## Finding a target band gap among crystals of four elements

Among 11 crystals of four elements, we want one whose band gap is 6.2 eV, within 0.2 eV. The band gap is calculated for each candidate in turn, with G0W0@PBE in VASP. All structures used here come from an earlier relaxation with PBEsol. We already have the mean atomic mass for all candidates, as shown in the table.

```
candidate	structure	mean atomic mass (u)
Zn3HgSe2S2	P3m1	77.3
Al2Ga2As3P	Cm	56.1
CsKHfF6	P3m1	51.6
ZrHf2TiO8	Pmm2	52.0
Sr2ZnWO6	Fm-3m	52.0
Cd4Te2SeS	P3m1	102.0
Ti2Pt2SiGe	P-4m2	97.8
HfZn2GeO6	R3	47.8
Hf2TiSiO8	I-4m2	46.7
Na2YSe2F	Cmmm	52.0
Mg2Hg2Se3S	Fmm2	89.8
```

The choice is guided by earlier results for crystals of four elements, where a higher mean atomic mass usually came with a smaller band gap.

Starting with Zn3HgSe2S2, we get a band gap of 1.5 eV.

Below target, so on to Hf2TiSiO8, where the mean atomic mass is lower (46.7 u). It gives 6.1 eV.

This crystal fits the requirement, which wraps up the search after two runs.